## Matching a wanted formation energy among crystals that contain niobium

The task: find, among 8 crystals that contain niobium, a crystal whose formation energy comes within 0.100 eV/atom of -1.574 eV/atom. MACE 0.3.16 computes one candidate after the other with MACE-MPA-0.

From earlier calculations, the mean nearest-neighbour distance of each candidate is known. The values are as follows.

```
candidate	structure	mean nearest-neighbour distance (Å)
ScNbPb2O6	Pmm2	2.0645
NbNi2Ge	Pmmn	2.4770
NbV2BC2	P3m1	2.1183
LaNbO4	C2/c	1.9958
Zr3NbO8	Pmm2	2.0644
Nb2W3	C2/m	2.7655
Hf2Ti2NbN5	Cm	2.1618
TaNbSiC	P4/mmm	2.3960
```

Among crystals that contain niobium, a larger mean nearest-neighbour distance mostly goes with a higher formation energy, according to earlier results. The search uses this to pick its next candidate.

We begin with ScNbPb2O6, which gives -2.403 eV/atom. That is too low, so we pick a crystal with a larger mean nearest-neighbour distance: Hf2Ti2NbN5, with 2.1618 Å. It gives -1.629 eV/atom. This is the crystal the search is after, found after two runs.